The target is a minimum direct gap of 2.794 eV, with a tolerance of 0.200 eV. We compute candidates from 13 crystals that contain scandium one after the other, using mBJ in VASP 6.6.1. The crystal structures stem from an earlier relaxation with LDA.

The mean atomic mass is already known for every candidate. The table lists it:

| candidate | structure | mean atomic mass (u) |
|---|---|---|
| ScIn3N4 | Cm | 55.7 |
| Y2Sc4InN7 | Cm | 40.8 |
| YScTa2O8 | P2 | 52.0 |
| Sc3In2N5 | Immm | 43.5 |
| KScO2 | R-3m | 29.0 |
| ScTaGe2O6 | Fm-3m | 46.7 |
| Lu2ScGaO6 | P-6m2 | 56.1 |
| Ba2ScGaO4F2 | I4/mmm | 49.1 |
| NaScO2 | R-3m | 25.0 |
| YSc2In2N5 | R3m | 47.8 |
| ScBiO3 | P3m1 | 60.4 |
| RbScO2 | R-3m | 40.6 |
| ScTlO2 | R-3m | 70.3 |

Among crystals that contain scandium, a higher mean atomic mass has mostly gone together with a smaller minimum direct gap in earlier results, and the search makes use of this.

1. We begin with KScO2 and find 5.697 eV.
2. To lower the result, we pick Ba2ScGaO4F2, whose mean atomic mass is higher at 49.1 u. The calculation gives 4.989 eV.
3. This is too high, so we take a crystal with a higher mean atomic mass next: ScBiO3, whose mean atomic mass is 60.4 u. It gives 2.726 eV.

That is within the tolerance, so the search has found its crystal.